Using MACE and MACE-MPA-0, the Debye temperature is calculated for candidates from a set of 10 crystals of space group C2/m, one at a time, until a value within 20 K of 203 K is found. Table: mean nearest-neighbour distance of each candidate, taken from earlier calculations.

```
candidate   mean nearest-neighbour distance (Å)
Pb5Se3S2                                 3.0375
Sn4TeSeS2                                2.9873
V2NiS4                                   2.3242
YSc5N6                                   2.2405
Co3Ni2Si10                               2.3182
VW2Si6                                   2.5540
Fe3Pd                                    2.5749
CdPb3Se4                                 2.9784
Hf5TiN6                                  2.2403
Ir6Ru                                    2.7069
```

For crystals of space group C2/m, earlier results indicate that mean nearest-neighbour distance and Debye temperature mostly move in opposite directions: a larger mean nearest-neighbour distance goes with a lower Debye temperature. This relation is used to select candidates.

Run 1, YSc5N6: 820 K. To lower the result, Pb5Se3S2 is chosen, whose mean nearest-neighbour distance is larger (3.0375 Å). Its value is 185 K. This crystal is the one sought, and the search ends.